### Which share of Ga replaced by Sn gives AlGa2N3 (Imm2) the wanted maximum gap near the Fermi level

This search looks for the share of Ga replaced by Sn at which the maximum gap near the Fermi level of AlGa2N3 (Imm2) comes to 2.40 eV, within 0.05 eV, using r2SCAN+rVV10 in VASP 6.6.1. The crystal structures come from a prior relaxation with r2SCAN. The available runs cover 0, 5.56, 10 and 25 % and no other settings.

The search begins at 25 %, with a result of 1.88 eV. The first run uses a setting at the end of the available range and gives a value that is too low. Only settings on one side remain, so the next run uses 10 %, which gives 2.43 eV. This value falls within the tolerance, and the search concludes. Interpolated between the runs, exactly 2.40 eV lies at roughly 10.82 %.